# AlGaIn2O6 (R3): setting the band gap by biaxial strain in the (0001) plane

Target: a band gap of 2.35 eV ± 0.02 eV for AlGaIn2O6 (R3), by adjusting the biaxial strain in the (0001) plane. Calculations: LDA, CP2K. Structures come from an earlier relaxation with PBEsol. Runs are only possible at the settings -4.5, -3, -1.5 and 0 %.

Starting at 0 %, the result is 2.05 eV.

Since the first run already sat at the end of the range and fell short of the target, only settings on one side are left. Next is −1.5 %: 2.19 eV.

The last two runs, joined by a straight line, point to about −3.2 %. The closest setting we can use is −3 %, giving 2.29 eV.

A straight line through the last two runs reaches the target at about −3.9 %. The nearest available setting is −4.5 %, which gives 2.35 eV.

This meets the target of 2.35 eV within tolerance, and the search ends after four runs in total.